To find a crystal with a Fermi velocity of 2.16 ×10⁵ m/s, within 0.07 ×10⁵ m/s, among 8 crystals of space group R3m that contain chlorine, we calculate the Fermi velocity of the candidates one by one, with PBEsol in Quantum ESPRESSO 7.5.

The following table shows the mean atomic mass, which is known for every candidate.

```
candidate  mean atomic mass (u)
AuSbAsCl                 107.28
YZrHCl                    54.15
Hg2PCl                   116.90
NiAgPCl                   58.25
FeAgAsCl                  68.52
NiAgSbCl                  80.94
Cd2SbCl                   95.51
Cd2BiCl                  117.31
```

Earlier results for crystals of space group R3m that contain chlorine show that those with a higher mean atomic mass mostly have a higher Fermi velocity, and this guides the choice.

1. The search begins with AuSbAsCl, whose Fermi velocity turns out to be 4.90 ×10⁵ m/s.
2. Too high. The next candidate, YZrHCl, has a lower mean atomic mass of 54.15 u and gives 1.52 ×10⁵ m/s.
3. A straight line through the last two results puts the target at a mean atomic mass of about 64.21 u. Of the remaining candidates, FeAgAsCl comes nearest (68.52 u), and it gives 2.12 ×10⁵ m/s.

This crystal satisfies the requirement, and we can stop after three runs.